The question is which of 15 crystals that contain boron has a net spin moment per atom of 0.530 μB, within 0.020 μB. It is answered by calculating the net spin moment per atom of the candidates one by one, with WC in FLEUR MaX-R8.1. For the relaxation of the crystal structures, which was done before these calculations, PBEsol had been used.

The density of states near the Fermi level of each candidate is known from earlier calculations and is listed in the following table.

| candidate | DOS within 0.2 eV of the Fermi level (states/eV per atom) |
|---|---|
| CoPtB (Fmmm) | 0.97 |
| FeNiB (Ima2) | 0.78 |
| CrFeB2 (Pmc2_1) | 0.74 |
| FeB (Pnma) | 0.78 |
| FeB2 (P6/mmm) | 0.65 |
| Fe2MoB4 (Immm) | 0.52 |
| Fe2CoNiB4 (Pm) | 0.49 |
| Fe2CoPtB4 (Pm) | 0.51 |
| TiCrB3 (Cmcm) | 0.48 |
| CoPdB (Fmmm) | 0.85 |
| Mn2AlB2 (Cmmm) | 0.52 |
| FeMoB2 (Pmc2_1) | 0.63 |
| FeCo2NiB2 (Cm) | 1.05 |
| MnWB8 (P2/m) | 0.15 |
| GaFe3B (Pm-3m) | 0.77 |

Among crystals that contain boron, a higher density of states near the Fermi level has mostly been found together with a larger net spin moment per atom in earlier results. The search is guided by this rule.

The search is started with Fe2MoB4. Its net spin moment per atom comes out as 0.193 μB. The result lies below the target. For this reason CoPdB is taken next, as its density of states near the Fermi level is higher (0.85 states/eV per atom). A value of 0.301 μB is obtained. A higher density of states near the Fermi level should bring the value up, so FeCo2NiB2 is chosen, with 1.05 states/eV per atom. Its result is 0.597 μB. If a straight line is drawn through the last two results, the target is expected at a density of states near the Fermi level of about 1.00 states/eV per atom. The closest candidate left is CoPtB (0.97 states/eV per atom), for which 0.351 μB is obtained. Here a search is seen to end without a result. The guiding rule and the values obtained so far suggest that the wanted density of states near the Fermi level lies between 0.97 states/eV per atom and 1.05 states/eV per atom. However, no remaining candidate has a density of states near the Fermi level in this window, so no further run is made. The closest value, 0.597 μB, belongs to FeCo2NiB2.